At which share of Se replaced by Te does the volume per atom of CdSe (wurtzite) reach 28.237 Å³, within 0.300 Å³? We answer this with calculations using PET-OMAD-S in UPET. Settings in between cannot be run. The allowed settings are 0, 25, 50, 75 and 100 %.

A first run at 75 % gives 32.670 Å³. The value is too high. To find the direction, we try 50 %. This gives 31.102 Å³. Draw a straight line through the last two results. It meets the target near 4 %. The closest setting we can use is 0 %, which gives 28.156 Å³. The tolerance is met. The search took three runs in total.